**Finding the pressure at which HfSiC2 (P6_3mc) reaches a chosen density**

Calculations with PBEsol in Quantum ESPRESSO are used to find out which pressure brings the density of HfSiC2 (P6_3mc) to 7.48 g/cm³, to within 0.02 g/cm³. No settings other than 0, 2.5, 5, 7.5 and 10 GPa can be used in the calculations.

A first run is made at 0 GPa, and it gives 7.38 g/cm³.

Because pressure raises the density, and the value at this point is too low, it makes sense to move to 2.5 GPa. This run gave 7.48 g/cm³. The result is within the tolerance, so the search is complete after two runs.